At which biaxial strain in the (111) plane does the strain normal to the plane of C (diamond) reach −0.158 %, within 0.020 %? PET-OMat-S+D3(BJ) calculations in UPET answer this. No setting other than -1.5, -0.75, +0.75 and +1.5 % can be run.

The first run, at +0.75 %, gives −0.091 %.

The value so far is too high. Since a crystal that is stretched in a plane usually gets thinner across it, the next run uses +1.5 %, which gives −0.164 %. The result lies close enough to −0.158 %, within the tolerance, and the search is complete.